## Matching a wanted volume per atom within crystals that contain aluminium

The aim here is to find, among 8 crystals that contain aluminium, one with a volume per atom of 9.1 Å³ to within 0.5 Å³. Each candidate gets its own SevenNet-0 calculation in SevenNet, one after the other. Here is the mean atomic mass of each candidate, which we already know:

| candidate | structure | mean atomic mass (u) |
|---|---|---|
| Y2AlGa2N5 | R3m | 41.4 |
| AlGaIn2Se6 | R3 | 80.0 |
| Al5GaAs3P3 | P31m | 43.5 |
| ScAlGa6O12 | P1 | 34.1 |
| MgZnAl4O8 | F-43m | 23.3 |
| Al5InN6 | P-3m1 | 27.8 |
| Sc2AlBiO6 | P-6m2 | 42.2 |
| AlAgRhRu | F-43m | 84.7 |

Among crystals that contain aluminium, a higher mean atomic mass has mostly gone with a larger volume per atom in earlier results, so that is our guide here.

Our first calculation, for Sc2AlBiO6, gives 13.2 Å³. The value is too high, so we went for Al5InN6, which has a lower mean atomic mass of 27.8 u. It gives 9.0 Å³. With that, we have found the crystal we wanted, and no further candidates need checking.